# Searching among crystals that contain gallium for a chosen effective hole mass

Suppose we need a crystal with an effective hole mass of 0.630 mₑ, within 0.020 mₑ, from a set of 11 crystals that contain gallium. Calculations with LDA in CP2K 2026.2 are done for one candidate after another. The table below lists the minimum direct gap of each candidate, taken from earlier calculations.

```
candidate  structure  minimum direct gap (eV)
Al2GaInS6         R3                    1.749
YScGaN3           Cm                    1.813
GaInSeS       Pmn2_1                    1.235
Ga3AlAs4       P-43m                    0.780
AlGaAg2S4        I-4                    1.300
GaNO4            I-4                    5.039
AlGa2Sb3        Imm2                    0.591
ScAl2GaN4       P3m1                    3.025
GaP         wurtzite                    1.262
GaBSbAs          R3m                    0.889
GaCuS2      P6_3/mmc                    0.480
```

Earlier results for crystals that contain gallium show that those with a larger minimum direct gap mostly have a larger effective hole mass. This guides the choice of the next candidate.

The search opens with AlGa2Sb3, whose effective hole mass is 0.086 mₑ.

This is too low, so we turn to a crystal with a larger minimum direct gap: Al2GaInS6, with 1.749 eV. It gives 0.619 mₑ.

The result agrees with 0.630 mₑ within the tolerance, so this is the crystal that was sought.